**Search for the strain along [100] under uniaxial stress that gives Sr2SnS4 (Ama2) the wanted transverse strain**

Here the question is at what strain along [100] under uniaxial stress the transverse strain of Sr2SnS4 (Ama2) comes to 0.41 % within 0.07 %, and it is answered by PET-OMAD-S calculations run in UPET. Only the settings -2, -1, +1 and +2 % were accessible in the calculations.

The first run, at +1 %, gives -0.32 %. So far the result is too low, and a crystal that is stretched in one direction usually shrinks across it. The search therefore moves to -2 %, where the value is 0.77 %. From a straight line through the two most recent results, the target should be met at roughly -1.0 %. At -1 %, the nearest available setting, the result is 0.37 %. With this value inside the tolerance, the search is complete.